We want to know at which pressure the band gap of GaB3PN3 (Pmm2) comes to 1.33 eV, give or take 0.01 eV. The calculations were done with LDA in PySCF. These values were computed on structures that had already been relaxed with rev-vdW-DF2. I should say that runs are possible at 0, 2, 4 and 8 GPa and at nothing in between.

The first run, at 0 GPa, gave 1.52 eV. Next comes 4 GPa, with a result of 1.40 eV. The reason for this choice is that the first run, at an end of the available settings, gave a value that was too high, which leaves only one side open. A linear estimate from the last two runs gives about 6.3 GPa. The next run was therefore at 8 GPa, the nearest available setting, with a result of 1.33 eV. That meets the target within the tolerance, so there was no need to go further. In all, the search used three runs.